Calculations with PBE in VASP 6.6.1 determine at which biaxial strain in its plane the mean nearest-neighbour distance of GaSbTeSe2 (single layer) reaches 2.790 Å, to within 0.002 Å. Only the settings 0, +1.5, +3 and +4.5 % can be computed.

At 0 %, the first run yields 2.757 Å.

It is known that stretching a crystal usually moves its atoms apart. The value so far is too low, so the search continues with +3 %, which yields 2.791 Å. This is within the tolerance, so the search ends.